### The share of Ba replaced by Ca required for a chosen volume per atom in Ba3BiN (Pm-3m)

Our task is to locate the share of Ba replaced by Ca that brings the volume per atom of Ba3BiN (Pm-3m) to 31.69 Å³, within 0.60 Å³, by means of PBE+D4 calculations in CP2K. Only the settings 0, 33.3, 66.7 and 100 % may be used for runs. Intermediate values are not accessible.

At 66.7 %, the initial run gives 27.74 Å³. Because the value is too low and its dependence on the setting is not yet known, a second run follows at 100 %. It gives 23.51 Å³. A straight line through the last two runs reaches the target at about 36 %. The nearest available setting is 33.3 %, which gives 31.37 Å³. The result therefore meets the target within the tolerance. In total, three runs were needed.